## Finding the thickness of a film with (010) faces that gives WMo (Cmmm) a target density of states near the Fermi level

Using PBEsol in VASP, the thickness of a film with (010) faces was adjusted from run to run to bring the density of states near the Fermi level of WMo (Cmmm) to 0.742 states/eV per atom, within 0.010 states/eV per atom. The crystal structures had been relaxed beforehand with PBE, not with the method used for these calculations. The available settings are limited to 4.5, 6.7, 9 and 11.2 Å.

At 4.5 Å, the starting point, the result is 1.007 states/eV per atom. The first run used a setting at one end of the available range, and its value was too high. Only settings on one side therefore remain, and the next is 6.7 Å, which gives 0.926 states/eV per atom. That moved towards the target without reaching it. Going further, to 11.2 Å, yields 0.747 states/eV per atom. The value is accepted, being within the tolerance, and the search ends.